**Search for the number of layers that gives MgBr2 (CdI2 type) the wanted electron affinity**

The aim is to find the number of layers at which MgBr2 (CdI2 type) has an electron affinity of 2.622 eV (within 0.010 eV), using PBE calculations carried out with Quantum ESPRESSO. Before these calculations, the structures had been relaxed with PBE+D3(BJ). Only the settings 1, 2, 3 and 4 layers were accessible in the calculations.

The first run, at 4 layers, gives 2.719 eV.

Here the opening run sat at a limit of the range and came out too high. The search therefore turns to the remaining side, where 3 layers gives 2.684 eV.

Moving in the same direction but further, to 2 layers, yields 2.622 eV.

That is close enough to 2.622 eV, and the search concludes after three runs.